Ru5Si2Ge (P2/m) and its density: a scan of biaxial strain in the (100) plane

The aim is to find the biaxial strain in the (100) plane at which the density of Ru5Si2Ge (P2/m) reaches 9.929 g/cm³, to within 0.004 g/cm³. This is determined from calculations with PBE in Quantum ESPRESSO 7.5. The settings open to calculation are limited to -3, -2, -1 and 0 %.

A first run at 0 % yields 9.798 g/cm³.

At this stage the result is too low. It is known that stretching a crystal usually lowers its density, so the search moved to −1 %, which gave 9.866 g/cm³.

A linear estimate from the last two runs puts the target at roughly −1.9 %. The closest setting available is −2 %, and it gives 9.918 g/cm³.

Still short of the target, though in the right direction. Going further, to −3 %, gives 9.929 g/cm³.

That is close enough to the target of 9.929 g/cm³, and the search stops after four runs.